I look for the pressure at which the lattice parameter a of CdCuS2 (P-4m2) comes to 3.920 Å, within 0.003 Å, using PBE in Quantum ESPRESSO. The available settings are 0, 2, 4 and 6 GPa, and I have no runs between them.

Starting at 0 GPa, I get 3.952 Å. Because pressure usually shortens the lattice parameters and the current value is too high, the next setting to try is 4 GPa. It gives 3.898 Å.

A straight line through the last two runs reaches the target at about 2.4 GPa. The nearest available setting is 2 GPa, which gives 3.920 Å. This is within the tolerance, so I stopped after three runs.